## Screening of crystals that contain germanium for a target volume per atom

Among 14 crystals that contain germanium, the aim was to find one with a volume per atom of 10.54 Å³ within 0.40 Å³. The volume per atom was calculated for one candidate at a time with r2SCAN in the unnamed code. The mean atomic mass was already known for every candidate and is listed below.

| candidate | structure | mean atomic mass (u) |
|---|---|---|
| SiGe | zinc blende | 50.4 |
| Ti3MoGe2 | P-3m1 | 64.1 |
| Cd2Ge3 | C2/m | 88.5 |
| Ti3NbSi2Ge2 | Pmmm | 54.7 |
| Li2GeF6 | P321 | 22.3 |
| TaMoSi2Ge2 | Amm2 | 79.7 |
| NiGe | Pnma | 65.7 |
| Mg2Ge | antifluorite | 40.4 |
| WMoSi2Ge2 | Amm2 | 80.2 |
| HfSi3Ge2N8 | Cc | 37.1 |
| MgCd3Ge2 | Pn-3m | 84.5 |
| ZrSi3Ge2N8 | Cc | 30.9 |
| Mg2Ge3 | C2/m | 53.3 |
| Si3GeC4 | Cm | 25.6 |

Among crystals that contain germanium, earlier results showed that the volume per atom was mostly larger where the mean atomic mass was higher, and candidates were chosen accordingly.

The first candidate was HfSi3Ge2N8, for which the volume per atom came out as 12.07 Å³.

The result was too high, so a crystal with a lower mean atomic mass was chosen next: ZrSi3Ge2N8, with a mean atomic mass of 30.9 u. It gave 12.13 Å³.

With ZrSi3Ge2N8, the value departed from the target, contrary to the guide. Since the mean atomic mass was evidently not the only influence, more candidates were tried. The next candidate, Li2GeF6, was chosen for its lower mean atomic mass of 22.3 u, because the previous value was too high. It gave 10.26 Å³.

This crystal met the requirement, and the search ended after three runs.